## Choosing among crystals of space group P3m1 by density

The task is to find, among 8 crystals of space group P3m1, one with a density of 5.2 g/cm³ within 0.1 g/cm³. Candidates are calculated one after another using r2SCAN+rVV10 in VASP 6.6.1. The table below lists the mean atomic mass of each candidate, which is already known.

```
candidate   mean atomic mass (u)
AlAgSb2S5                   59.9
CdPbTeSe                   131.5
Ga3InSb3As                  95.5
SiSn3C2                     68.0
W2TeS3                      98.6
SiGe3Pb2                   110.1
Al4TeSe2S                   53.2
W2MoS6                      72.9
```

For crystals of space group P3m1, previous calculations suggest that the mean atomic mass and the density tend to rise together. We choose the next candidate on that basis.

The first candidate is W2TeS3, whose density comes out at 8.3 g/cm³.

The value lies above the target, and the next choice is therefore Al4TeSe2S, with a lower mean atomic mass of 53.2 u. Its result is 3.4 g/cm³.

A linear estimate from the last two results suggests a mean atomic mass of about 69.9 u. Among those left, SiSn3C2 is nearest, with 68.0 u. Its result is 6.0 g/cm³.

A straight line through the last two results puts the target at a mean atomic mass of about 63.4 u. Of the remaining candidates, AlAgSb2S5 comes nearest (59.9 u), and it gives 4.8 g/cm³.

After four runs, the search stops without a match. Judging by the results so far and the rule that guided the search, the crystal we want should have a mean atomic mass between 59.9 u and 68.0 u, but none of the untried candidates falls in that range. The closest result was that of AlAgSb2S5, at 4.8 g/cm³.